The aim is to identify the strain along [100] under uniaxial stress for which CaSO4 (Cmcm) exhibits a band gap of 6.097 eV within 0.005 eV. The calculations employ LDA as implemented in CP2K 2026.2. Calculations could be carried out only at -1.6, -0.8, 0, +0.8 and +1.6 %.

An initial calculation at 0 % yields 6.050 eV. The value lies below the target. To establish the direction of change, a second run at +1.6 % is made, giving 6.003 eV. A linear estimate based on the last two runs places the target near -1.60 %. The closest available setting is -1.6 %, which yields 6.097 eV. This falls within the tolerance, and the search is accordingly concluded.